Goal: find, among 13 films with (010) faces, a crystal whose work function is within 0.1 eV of 4.5 eV. The work function of each candidate is calculated separately with AM05 in SIESTA 5.4.2. The candidates and their mean nearest-neighbour distances, as obtained in earlier calculations, are as follows.

| candidate | crystal structure | film | mean nearest-neighbour distance (Å) |
|---|---|---|---|
| TaNb(010) | Cmme | 4.7 Å | 2.685 |
| TiMoSi2(010) | – | 8 Å, Mo at the surface | 2.640 |
| VNi2(010) | – | 7 Å, V at the surface | 2.428 |
| Ag3O4(010) | – | 9 Å, O at the surface | 2.031 |
| MgZn3O4(010) | Amm2 | 3.9 Å | 1.914 |
| NiSi(010) | Pmmn | 9.8 Å | 2.315 |
| VCrNi4(010) | – | 7 Å, Cr at the surface | 2.407 |
| NiCu2Sn(010) | P2_1/m | 8.6 Å | 2.545 |
| PtSi(010) | Pnma | 3.6 Å | 2.448 |
| VNi4Mo(010) | – | 7 Å, Mo at the surface | 2.465 |
| TiTaSi2(010) | – | 8 Å, Ta at the surface | 2.641 |
| HfTiSi2(010) | – | 8 Å, Hf at the surface | 2.643 |
| Si3Sn2C(010) | Imm2 | 11.8 Å | 2.244 |

Within films with (010) faces, earlier results link a larger mean nearest-neighbour distance to a smaller work function in most cases. Candidates are chosen with this in mind.

1. We start with MgZn3O4(010): 4.9 eV.
2. To bring the value down, Ag3O4(010) is chosen for its larger mean nearest-neighbour distance of 2.031 Å. It yields 6.0 eV.
3. Against expectation, Ag3O4(010) moves the result away from the target. The mean nearest-neighbour distance is therefore not the only factor, and further candidates follow. Since the value is above the target, the next candidate has a larger mean nearest-neighbour distance: NiCu2Sn(010) at 2.545 Å, giving 4.5 eV.

This is the crystal the search was looking for.